We want the biaxial strain in the (001) plane at which BaSrSb4O12 (P2/m) has a mean nearest-neighbour distance of 2.079 Å, give or take 0.001 Å. The runs below use MACE-MPA-0 in MACE. The settings available are -2.25, -1.5, -0.75 and 0 %. No other values can be run.

A first calculation at 0 % comes out at 2.090 Å.

At this point the result is too high. The physics helps here: stretching a crystal usually moves its atoms apart. So -0.75 % is the sensible next step, and it returns 2.084 Å.

The linear estimate through the last two runs is about -1.38 %. Running the nearest setting, -1.5 %, gives 2.078 Å.

That is within the tolerance, so the search stops here.

For reference, here are all the runs described above, in the order they were made:

| strain (%) | mean nearest-neighbour distance (Å) |
|---|---|
| 0 | 2.090 |
| -0.75 | 2.084 |
| -1.5 | 2.078 |